This search runs through 11 crystals that contain fluorine to find a volume per atom of 10.93 Å³, allowing 0.50 Å³. Calculations with PBEsol in GPAW 26.7.0 are done for one crystal at a time. For all candidates, the mean atomic mass is known in advance. The values are as follows.

| candidate | mean atomic mass (u) |
|---|---|
| BaHgCl2F2 (R-3m) | 74 |
| CdSnH3F3 (Pmmm) | 36 |
| KFeF3 (cubic perovskite) | 30 |
| Cs2InTlF6 (Fm-3m) | 70 |
| Cs2KAgF6 (Fm-3m) | 53 |
| TiInF4 (P-43m) | 40 |
| AlFeF5 (Immm) | 25 |
| Mg3NF3 (Pm-3m) | 21 |
| Rb2KAsCl3F3 (Fmm2) | 45 |
| Sr3ZnHF7 (Amm2) | 39 |
| SrCaF4 (R-3m) | 34 |

For crystals that contain fluorine, earlier results indicate that the volume per atom is mostly larger where the mean atomic mass is higher. This serves as a guide. Cs2InTlF6 is calculated first and gives a volume per atom of 20.80 Å³. The value lies above the target. Next comes CdSnH3F3, which has a lower mean atomic mass, namely 36 u, and gives 16.71 Å³. A value above the target calls for a lower mean atomic mass. The choice is Mg3NF3, whose mean atomic mass is 21 u, and its result is 10.63 Å³. This crystal fulfils the condition. The search ends after three runs.